The aim here is to find the biaxial strain in the (001) plane at which the density of TiAl3 (I4/mmm) comes to 3.467 g/cm³, within 0.020 g/cm³. Each step is a PBEsol calculation run in GPAW. Since calculations could be done at -3, -1.5, 0, +1.5 and +3 % only, the question must be answered among these values.

The first run, at 0 %, gives 3.427 g/cm³.

−3 % is the next choice: the value is too low, and stretching a crystal usually lowers its density. It yields 3.596 g/cm³.

Between −3 % and 0 % the result must cross the target. At −1.5 %, within that interval, we obtain 3.509 g/cm³.

Neither −1.5 % nor 0 % gives a result within the tolerance, although 3.467 g/cm³ lies between their results and the two are adjacent settings. The best we can report is 0 %, with 3.427 g/cm³. A linear estimate places the target near −0.7 %.